Our aim was to tune the share of In replaced by Al until the mean nearest-neighbour distance of In2O3 (C2/m) came within 0.0200 Å of 2.1211 Å. All runs were done in SevenNet 0.13.0 with SevenNet-l3i5. The calculations could be done at 0, 25, 50, 75 and 100 % only.

We started at 25 % and got 2.0105 Å.

The value is below the target, but from a single run we do not know in which direction to move. A second run at 75 % gives 1.8337 Å.

The last step went the wrong way, so we tried 0 %, on the other side. It gives 2.1099 Å.

This is close enough to 2.1211 Å, and we are done after three runs.